The task is to find which of 14 crystals that contain iridium has a density of 15.530 g/cm³, within 0.300 g/cm³. The density is calculated for one candidate at a time with PBE in GPAW. For each candidate, the mean atomic mass is known in advance. The values are as follows.

```
candidate      structure  mean atomic mass (u)
CuIr3              P-6m2                 160.1
Ir3Si         Cu3Au type                 151.2
PtIr2RuSi4            Pm                  99.1
ZnRhIrGe           F-43m                 108.3
PdIrGe            P4/nmm                 123.8
Co9Rh2Ir           P-62m                  77.4
Mn2CuIr             Pmmm                  91.4
CoCuAgIr            P3m1                 105.6
Mn2FeIr          Heusler                  89.5
Ir3W          Cu3Au type                 190.1
NiIrSi      half-Heusler                  93.0
AlNiIrRu             R3m                  94.7
AgIr              P4/mmm                 150.0
AlPtIr              P3m1                 138.1
```

Earlier results for crystals that contain iridium show that those with a higher mean atomic mass mostly have a higher density. This guides the choice of candidates. For the first candidate, Mn2FeIr, the density comes out as 11.671 g/cm³. With the value too low, the next choice is PdIrGe, whose mean atomic mass of 123.8 u is higher. The calculation gives 12.823 g/cm³. Since the value falls short of the target, the search moves to a higher mean atomic mass and takes AgIr (150.0 u). Its result is 15.556 g/cm³. The value is within the tolerance of the target, so this is the crystal that was looked for, and three runs were needed.